### How the lattice parameter b of Pb2TeS (R-3m) depends on share of Te replaced by Se: status of the search

I am looking for the share of Te replaced by Se at which the lattice parameter b of Pb2TeS (R-3m) comes to 4.32 Å (within 0.01 Å), using PET-OMAD-S in UPET 0.3.1. Runs are possible only at 0, 33.3, 66.7 and 100 %, so the answer has to come from these settings.

My first calculation was at 66.7 %. The result is 4.28 Å. The result lies below the target. To find out which way to go, I added a run at 0 %, with a result of 4.35 Å. On a linear estimate through the last two runs, the target lies at about 29 %. I used 33.3 %, the nearest available, and obtained 4.32 Å. Since this is within the tolerance, no further runs were needed.